The band gap of SnO2 (rutile) as the biaxial strain in the (100) plane is varied

The aim was a band gap of 1.769 eV for SnO2 (rutile), within 0.010 eV, by varying the biaxial strain in the (100) plane. Calculations used r2SCAN in the unnamed plane-wave code. Only -0.75, 0, +0.75 and +1.5 % are available as settings for the runs.

Starting at -0.75 %, we obtain 1.857 eV. The first run, at one end of the range of settings, gave a value above the target. All remaining settings lay on one side of it. We therefore ran 0 % next, which gave 1.768 eV. This is within the tolerance, and the search ends.